**Which of the crystals of three elements has the wanted heat capacity at 300 K**

Among 12 crystals of three elements, we look for one with a heat capacity at 300 K within 0.3 J/(K·mol of atoms) of 24.6 J/(K·mol of atoms). Calculations with PBEsol in VASP are run for one candidate at a time.

We begin from earlier calculations, which give the following mean nearest-neighbour distance for the candidates.

```
candidate  structure  mean nearest-neighbour distance (Å)
TaCu3Te4       P-43m                               2.5875
ZrAlNi2      Heusler                               2.6228
Ga4SbN3        P-43m                               2.1023
La3PbS4        Pm-3m                               2.9170
LiGaTe2        I-42d                               2.6492
Ca2AgPd2        Immm                               2.7684
ZrTi3H8       I4/mmm                               1.9195
Rb3KI4         Pm-3m                               3.6184
CaMg7Ge4       P-43m                               2.7790
ZrMoSi          Pnma                               2.5848
BaFe2As2      I4/mmm                               2.5056
ZrTi3C4        Pm-3m                               2.2031
```

In crystals of three elements, as earlier results show, the heat capacity at 300 K is mostly higher where the mean nearest-neighbour distance is larger. This points to which candidate to take.

Our first choice is LiGaTe2, and its heat capacity at 300 K is 23.4 J/(K·mol of atoms). To bring the value up, we pick a crystal whose mean nearest-neighbour distance is larger: Ca2AgPd2, at 2.7684 Å. The result is 24.7 J/(K·mol of atoms). The search is therefore complete after two runs, and this crystal is the answer.